The aim is to find the pressure at which K2CdHgCl6 (P4/mmm) has a volume per atom of 25.4 Å³, to within 0.1 Å³. The runs use PBEsol in GPAW 26.7.0. We can only run the calculations at 0, 1.5, 3 and 4.5 GPa.

The first run, at 0 GPa, gives 27.9 Å³. So far the result is too high. We know that pressure lowers the volume per atom, so the next run uses 1.5 GPa. It gives 26.9 Å³. We keep going in the same direction, to 3 GPa, since the last step did not go far enough. The result is 26.0 Å³. Following a straight line through the two latest results, the target should lie near 4.0 GPa. The run at 4.5 GPa, the nearest setting, gives 25.3 Å³. The result matches the target within the tolerance, so we stop here.